Searching crystals that contain molybdenum for a target volume per atom

The runs below search 9 crystals that contain molybdenum for one with a volume per atom of 24.238 Å³, within 0.200 Å³. Candidates are taken in turn, and each is calculated with rev-vdW-DF2 in VASP 6.6.1. Each candidate's mean atomic mass was already known, and these values are collected below.

| candidate | structure | mean atomic mass (u) |
|---|---|---|
| TaNb2MoSe8 | Pmm2 | 91.2 |
| VMoSn2Se8 | P2/m | 84.7 |
| TaMo3S8 | P-6m2 | 60.4 |
| MoSn2Te6 | R-3 | 122.1 |
| HfMoTe2S2 | P-6m2 | 99.0 |
| WMo3Te6Se2 | Pm | 116.3 |
| MoB | I4_1/amd | 53.4 |
| WMoTe3Se | P2_1/m | 123.6 |
| Mo5Se6S4 | P-3m1 | 72.1 |

In earlier results for crystals that contain molybdenum, a larger volume per atom mostly appears together with a higher mean atomic mass, and the search used this relation to decide which candidates to calculate. The search starts with VMoSn2Se8, whose volume per atom comes out at 23.248 Å³. The result is too low. A crystal with a higher mean atomic mass is chosen next, namely TaNb2MoSe8, with 91.2 u, and the calculation gives 21.665 Å³. Contrary to the rule of thumb, TaNb2MoSe8 took the value further from the target. The mean atomic mass evidently does not decide the outcome by itself, and the search goes on. Since the value lies below the target, the search moves to a higher mean atomic mass and takes HfMoTe2S2 (99.0 u), which yields 22.089 Å³. The value falls short, so WMo3Te6Se2 is calculated next, as its mean atomic mass of 116.3 u is higher. This gives 24.213 Å³. That result matches the target of 24.238 Å³, so this crystal is the one that was sought.